Films that contain selenium: screening by ionisation energy

Calculations with LAK in VASP are used to identify, among 13 films that contain selenium, a crystal with an ionisation energy of 6.350 eV, within 0.070 eV. Candidates are taken one at a time. Structural relaxation preceded these calculations and was performed with LDA.

The table below lists the band gap of each candidate as obtained in earlier calculations.

```
candidate           crystal structure                     film  band gap (eV)
TlSe(101)                      I4/mcm                   10.3 Å           0.92
CdSe(10-10)                  wurtzite                   14.8 Å           1.77
Ge2Pb5Se7(110)                      –  15 Å, Ge at the surface           0.16
Zn3Cd2Se2S3(11-20)                R3m                    7.9 Å           2.71
CdPbTeSe(11-20)                   R3m                    8.5 Å           1.30
PbSe(110)                           –  15 Å, Pb at the surface           0.54
Bi3SbTe5Se(010)                    Cm                    8.6 Å           0.48
Cd2Pb5Se7(110)                      –  15 Å, Cd at the surface           0.41
BeSe(110)                 zinc blende                    7.2 Å           3.39
Ag2Se(100)                       Cmcm                    4.5 Å           2.09
Ge3Se2O4(101)                       –   7 Å, Se at the surface           1.16
Sn2Pb5Se7(110)                      –  15 Å, Sn at the surface           0.48
Zn2TeSe(11-20)                   P3m1                    8.2 Å           2.68
```

Among films that contain selenium, earlier calculations indicate that those with a larger band gap generally also have a higher ionisation energy, and the selection was made on this basis.

The first calculation, for Cd2Pb5Se7(110), yields an ionisation energy of 4.961 eV.

Since the result is too low, Zn2TeSe(11-20) is chosen next for its larger band gap of 2.68 eV. Its calculated value is 5.679 eV.

The result lies below the target, so BeSe(110), whose band gap is larger at 3.39 eV, is calculated next. It yields 6.349 eV.

Its value lies within the tolerance, and it is thus the crystal sought.